Finding a crystal with the wanted ionisation energy among sheets that contain germanium

Among 9 sheets that contain germanium, we look for one with an ionisation energy of 5.2 eV, to within 0.1 eV. Each candidate is calculated in turn, with rVV10 in the unnamed plane-wave code.

Earlier calculations give us the band gap of every candidate, listed below.

```
candidate	form	band gap (eV)
GeSnBi4S8	2 layers	0.645
Sc2Ge2Se5	2 layers	0.932
GePbI2Br2	single layer	2.002
Ge3SnI8	3 layers	1.738
TiGeTe6	2 layers	0.308
HfTiGe2Te8	2 layers	0.351
GeS	3 layers	1.509
InGeTe3	single layer	0.708
GeSnBi4Te8	2 layers	0.552
```

Earlier results for sheets that contain germanium show that those with a larger band gap mostly have a higher ionisation energy. We use this to guide the choice.

1. The first candidate is HfTiGe2Te8, and its ionisation energy comes out as 4.8 eV.
2. That is too low, so next we take a crystal with a larger band gap: InGeTe3, whose band gap is 0.708 eV. It gives 5.4 eV.
3. By a linear estimate, the target should sit at a band gap near 0.589 eV. So we try GeSnBi4Te8, whose band gap of 0.552 eV is closest, and obtain 5.1 eV.

This is the crystal we were looking for, found after three runs.